**Finding a crystal with a chosen ionisation energy among films that contain germanium**

We search 12 films that contain germanium for an ionisation energy of 7.103 eV. The tolerance is 0.100 eV. Candidates are calculated one at a time with PBE in GPAW.

The following table lists the mean nearest-neighbour distance of the candidates. All values come from earlier calculations.

\begin{tabular}{lrrr}
\hline
candidate & crystal structure & film & mean nearest-neighbour distance (Å) \\
\hline
ZnGeSeC(11-20) & R3m & 3.5 Å & 2.023 \\
SiGe2Pb(100) & Pmn2\_1 & 8.4 Å & 2.515 \\
Ge2SnTe3(010) & Cm & 8.6 Å & 2.867 \\
GeSnN2(010) & Ima2 & 3.9 Å & 1.893 \\
GeSnTeS(010) & Cm & 6.3 Å & 2.600 \\
SiGe2C(11-20) & P3m1 & 7.2 Å & 2.073 \\
Ge2SnTe2Se(11-20) & P3m1 & 6.3 Å & 2.673 \\
Ge3C(11-20) & P6\_3mc & 7.3 Å & 2.094 \\
SiGeO4(010) & Cmmm & 12.4 Å & 1.818 \\
ZnGeP2(110) & I-42d & 5.8 Å & 2.321 \\
MgGeO3(001) & C2/m & 11.8 Å & 1.885 \\
Ge2SnTeSe2(11-20) & P3m1 & 6.2 Å & 2.609 \\
\hline
\end{tabular}

Among films that contain germanium, a larger mean nearest-neighbour distance mostly goes with a lower ionisation energy. Earlier results show this. It guides which candidate to try next. The search begins with SiGe2C(11-20), which gives 4.708 eV. We are below the target. We pick a crystal with a smaller mean nearest-neighbour distance. That is MgGeO3(001), with 1.885 Å, and it gives 6.978 eV. The result is too low. SiGeO4(010) has a smaller mean nearest-neighbour distance, namely 1.818 Å. It comes out at 7.787 eV. The search ends here without a match. From the results so far and the rule that guided the search, the wanted crystal should have a mean nearest-neighbour distance between 1.818 Å and 1.885 Å. None of the untried candidates has a mean nearest-neighbour distance in that range. The closest result was that of MgGeO3(001), at 6.978 eV.